Finding the share of Mg replaced by Ba that gives MgO (rock salt) a target volume per atom

We look for the share of Mg replaced by Ba at which MgO (rock salt) has a volume per atom of 18.496 Å³, within 0.600 Å³, and run LDA calculations in Quantum ESPRESSO 7.5 to find it. A run is possible at 0, 25, 50, 75 and 100 %, and at no setting in between or beyond.

We start at 0 % and obtain 9.011 Å³. A value that is too low at the outermost setting leaves only one direction open. The search therefore tries 50 % next and obtains 16.196 Å³.

From a linear estimate through the last two points, the target lies near 66 %. We take 75 %, the nearest setting, and get 18.459 Å³. The target, 18.496 Å³, is reached within the tolerance, and the search stops.